For HfNbCN (P4/mmm), we seek the biaxial strain in the (001) plane at which the density equals 10.622 g/cm³ within 0.010 g/cm³, using PBE calculations in Quantum ESPRESSO 7.5. For reference, the available settings are 0, +0.5, +1 and +1.5 %, and no others.

At 0 %, the first calculation yields 10.705 g/cm³. A value that is too high calls for a change of setting, and stretching a crystal usually lowers its density. The next choice is +0.5 %, with a result of 10.622 g/cm³. That is close enough to the target of 10.622 g/cm³, and the search stops here.